# Screening of crystals that contain magnesium for a given cohesive energy

Which of 11 crystals that contain magnesium has a cohesive energy of 4.822 eV/atom, within 0.070 eV/atom? Cohesive energy is calculated for one candidate at a time with RPA@HF in VASP. All structures had been relaxed beforehand using r2SCAN.

The following table lists the known mean atomic mass of each candidate.

| candidate | structure | mean atomic mass (u) |
|---|---|---|
| MgSe | NiAs type | 52 |
| MgS | NiAs type | 28 |
| MgZnO2 | P-4m2 | 30 |
| MgSe | rock salt | 52 |
| MgInAsSe | R3m | 73 |
| MgO | wurtzite | 20 |
| MgC2 | C2/m | 16 |
| MgCN2 | R-3m | 16 |
| SrMgC4 | Cmmm | 27 |
| Mg2SiGeN4 | I-4 | 26 |
| MgSe | zinc blende | 52 |

Among crystals that contain magnesium, a higher mean atomic mass has mostly gone with a lower cohesive energy in earlier results, and the search uses this.

The search starts with MgS, which gives 3.760 eV/atom. This is too low, so a crystal with a lower mean atomic mass is next: MgC2, with 16 u. It gives 4.933 eV/atom. Too high. Next candidate with a higher mean atomic mass: MgO (20 u), result 4.824 eV/atom. This crystal is the one that was looked for.